This brief looks for the pressure at which Nb3Co8Mo (P-4m2) has a volume per atom of 12.235 Å³, to within 0.030 Å³. The calculations use PBE and are run with the unnamed code. For reference, the available settings are 0, 3, 6 and 12 GPa, and no others.

Starting at 0 GPa, the calculation gives 12.572 Å³.
The current value is too high. From physics, pressure lowers the volume per atom, so the search steps to 3 GPa. This gives 12.406 Å³.
The last two points define a straight line that meets the target at about 6.1 GPa. At 6 GPa, the closest available setting, the value is 12.238 Å³.
The result meets the target within the tolerance, which ends the search after three runs.